This example shows how to search for the strain along [0001] under uniaxial stress that brings the birefringence of MgGeN2 (R-3m) to -0.2002, within 0.0020. Each run is a PBE calculation in VASP. You cannot pick any setting you like, though. A run can be carried out at -1.6, -0.8, 0, +0.8 and +1.6 % only.

At 0 %, the first run comes out at -0.2199. This is below the target. To see which way to move, we need a second run, so we try -1.6 % and get -0.2390.

Using a linear estimate based on the last two runs, the target should lie at about +1.65 %. We try +1.6 %, the nearest available setting, which gives -0.2002. That is close enough to the target of -0.2002, and we can stop.